The question was at which biaxial strain in the (001) plane the in-plane stress of AlIn3N4 (Cm) came to −1.77 GPa, within 0.30 GPa. This was answered by PET-OMAD-S calculations in UPET. Settings available for the runs: -1.5, -0.75, +0.75 and +1.5 %. Nothing in between could be run.

Started at +0.75 %. Result: 1.70 GPa. Since the value was too high and more stretching needs more tensile stress, the setting was moved to −1.5 %. That run gave −3.50 GPa. A straight line through the last two runs reached the target at about −0.75 %. The nearest available setting was −0.75 %, which gave −1.72 GPa. The result lay within the tolerance, so the search stopped there.

Each run described above is listed here in the order it was done.

| strain (%) | in-plane stress (GPa) |
|---|---|
| 0.75 | 1.70 |
| −1.5 | −3.50 |
| −0.75 | −1.72 |